## Tuning the maximum zone-centre phonon frequency without LO shift of ZrPtSi (half-Heusler) by biaxial strain in the (001) plane

This section records a search for the biaxial strain in the (001) plane at which the maximum zone-centre phonon frequency without LO shift of ZrPtSi (half-Heusler) equals 290.2 cm⁻¹ to within 0.8 cm⁻¹. All runs used PET-MAD-S 1.6+D3(BJ) in UPET. Calculations are possible at -1.5, -1, -0.5 and 0 % only, and at no other setting.

A first calculation at 0 % gives 280.0 cm⁻¹. At the extreme setting used first, the result was too low. I therefore turned to the remaining side and ran −1 %, which gives 289.9 cm⁻¹. With this result the search is finished, after two runs in total.